## Formation energy of Si3SnO8 (Pmmm) as a function of share of Si replaced by Ge

The aim here is to find the share of Si replaced by Ge at which Si3SnO8 (Pmmm) has a formation energy of -2.41 eV/atom, give or take 0.03 eV/atom. Each run uses PBEsol in VASP. Runs can be done only at 0, 33.3, 66.7 and 100 %, and at no other settings.

First up is 33.3 %, giving -2.14 eV/atom. This is too high, and the right direction is not yet known. At 66.7 %, the second run gives -1.92 eV/atom. That step went the wrong way. At 0 %, on the other side, the result is -2.39 eV/atom. That is within tolerance of the target, so the search stops here after three runs.